**Finding a crystal with a chosen density of states near the Fermi level among films that contain platinum**

The task is to find, among 12 films that contain platinum, a crystal with a density of states near the Fermi level of 0.4 states/eV per atom, to within 0.1 states/eV per atom. Each candidate is calculated separately with PBE in VASP.

Earlier calculations provide a useful starting point. The table lists the mean nearest-neighbour distance of every candidate.

```
candidate      crystal structure                     film  mean nearest-neighbour distance (Å)
NiPtSi2(100)              Pmn2_1                   10.6 Å                                2.328
PdPt(101)                      –  11 Å, Pd at the surface                                2.767
PdPt3(111)            Cu3Au type                   11.4 Å                                2.783
CoPt(11-20)                 R-3m                    4.1 Å                                2.504
Zr2NiPt(010)              P2_1/m                    8.4 Å                                2.613
Pd5Pt2(001)                    –  14 Å, Pt at the surface                                2.769
Pd3Pt2(100)                 C2/m                    8.1 Å                                2.709
CoNiPt2(110)                Pmmm                    6.5 Å                                2.603
CuPt3(110)                  Pmmm                    4.5 Å                                2.719
Pd2Pt(001)                I4/mmm                   11.9 Å                                2.773
Cu2Pt3(111)                    –  12 Å, Cu at the surface                                2.660
Pt3Te4(10-11)               R-3m                    6.9 Å                                2.620
```

A trend from earlier results guides the choice. Among films that contain platinum, those whose mean nearest-neighbour distance is larger mostly have a density of states near the Fermi level that is higher.

1. We begin with PdPt(101). Its density of states near the Fermi level comes out as 2.0 states/eV per atom.
2. Too high. To bring the value down, we move to a smaller mean nearest-neighbour distance. The next candidate is CoPt(11-20) with 2.504 Å, and it gives 1.5 states/eV per atom.
3. We are above the target, so the next crystal should have a smaller mean nearest-neighbour distance. NiPtSi2(100) fits, with 2.328 Å, and gives 0.4 states/eV per atom.

The result lies within the tolerance, so we have found the crystal we wanted after three runs.